# Identifying, among crystals of the Cu3Au type, a crystal with a given density

Which of 10 crystals of the Cu3Au type comes to a density of 7.76 g/cm³, within 0.30 g/cm³, was determined through successive PET-OMat-S calculations in UPET, one candidate per run. The mean atomic mass of each candidate is already known and is listed in the following table.

| candidate | mean atomic mass (u) |
|---|---|
| IrRu3 | 123.9 |
| Nb3Sn | 99.4 |
| CoRu3 | 90.5 |
| Al3Pt | 69.0 |
| RhRu3 | 101.5 |
| TiAl3 | 32.2 |
| MgAg3 | 87.0 |
| Fe3Ru | 67.2 |
| AgIr3 | 171.1 |
| Ta3Cu | 151.6 |

Among crystals of the Cu3Au type, a higher mean atomic mass has in earlier results mostly gone with a higher density, which served as a guide in choosing the next candidate.

For AgIr3, the first crystal calculated, the density is 18.74 g/cm³. This is too high, so a crystal with a lower mean atomic mass is taken next: Al3Pt, with a mean atomic mass of 69.0 u. It gives 7.60 g/cm³. This crystal is therefore the one that was sought, and the search ended there.